Among 8 crystals of space group R-3m that contain fluorine, a crystal with a static permittivity of 9.4 (tolerance 0.5) is sought. Candidates are calculated one after the other with PBE using VASP 6.6.1.

Values of the minimum direct gap are available for all candidates from earlier calculations. They are set out in the following table.

| candidate | minimum direct gap (eV) |
|---|---|
| CaCdF4 | 4.581 |
| RbNaF2 | 5.571 |
| NaHF2 | 6.992 |
| CsNaF2 | 5.460 |
| Cs2IF | 3.576 |
| CdPbF4 | 3.723 |
| Sr2NF | 1.569 |
| KNaF2 | 5.921 |

For crystals of space group R-3m that contain fluorine, a lower static permittivity has mostly been found together with a larger minimum direct gap in earlier results, and candidates are chosen on this basis. The search is begun with CsNaF2, for which 11.4 is obtained. Since the result is too high, a larger minimum direct gap is required. The candidate KNaF2 (5.921 eV) gives 6.5. By a straight line through the last two points, the target lies near a minimum direct gap of 5.648 eV. RbNaF2, with 5.571 eV, comes closest and gives 7.6. On the basis of the results obtained and the rule by which the search was guided, the wanted crystal is expected to have a minimum direct gap between 5.460 eV and 5.571 eV. No untried candidate falls within this range, and the search is therefore closed without a match. The closest result, 7.6, was obtained for RbNaF2.